Which strain along [0001] under uniaxial stress gives Al3Ni2 (P-3m1) the right mean nearest-neighbour distance

Here we're looking for the strain along [0001] under uniaxial stress that gives Al3Ni2 (P-3m1) a mean nearest-neighbour distance of 2.444 Å, within 0.001 Å. The calculations are done with PBEsol in VASP. Keep in mind that the choices are 0, +1, +2 and +3 %. We can't do a run at any other setting.

Starting at 0 %, we get 2.419 Å.

So far the result is too low. The physics helps here: stretching a crystal usually moves its atoms apart. Following that, we pick +2 %, which comes out at 2.436 Å.

A linear estimate based on the last two runs says about +2.9 %. The nearest setting we have is +3 %, giving 2.444 Å.

So we're within the tolerance, and that ends the search.